To determine the pressure that gives TiOF2 (P4/mmm) a lattice parameter c of 3.673 Å (within 0.002 Å), I performed calculations with PBE in Quantum ESPRESSO 7.5. The available data are limited to the settings 0, 1.5, 3, 4.5 and 6 GPa.

The first run, at 0 GPa, gives 3.690 Å. It is known that pressure usually shortens the lattice parameters. With the current value too high, this points me towards 1.5 GPa, where the result is 3.681 Å. Drawing a straight line through the two most recent points, I expect the target at about 2.8 GPa. The nearest setting I can use is 3 GPa, giving 3.672 Å. With this result inside the tolerance, no further runs are needed. The search took three runs.